**Screening crystals that contain lanthanum by elastic constant C11**

Our aim is a crystal with an elastic constant C11 of 267.8 GPa, within 8.0 GPa, among 13 crystals that contain lanthanum. We calculate candidates one after the other with SevenNet-l3i5 in SevenNet 0.13.0. The candidates and their volumes per atom, known from earlier calculations, appear in the table.

| candidate | structure | volume per atom (Å³) |
|---|---|---|
| RbLaZr2O6 | P4/mmm | 14.735 |
| La3InO | Pm-3m | 26.752 |
| NaLaIrO4 | I4mm | 13.732 |
| La2ScIn9 | P-3m1 | 26.182 |
| La2MgSiO6 | P4/mmm | 11.321 |
| La3ScO | Pm-3m | 26.431 |
| KLaSn2O6 | P4/mmm | 13.838 |
| La2AlFeO6 | Fm-3m | 11.564 |
| LaCdCuAu | F-43m | 22.170 |
| RbLaZr2S6 | P4/mmm | 25.167 |
| LaCeTa2S2 | P4mm | 23.964 |
| La2TiNiO6 | P4/mmm | 12.185 |
| LaCeTa2Se2 | P4mm | 26.099 |

The choice follows a trend from earlier results for crystals that contain lanthanum: where the volume per atom is larger, the elastic constant C11 is mostly lower.

1. First we calculate La3ScO and obtain 93.8 GPa.
2. The result is too low, so we move to a crystal with a smaller volume per atom: KLaSn2O6, with 13.838 Å³. It gives 268.2 GPa.

The result identifies this crystal as the one sought, which completes the search.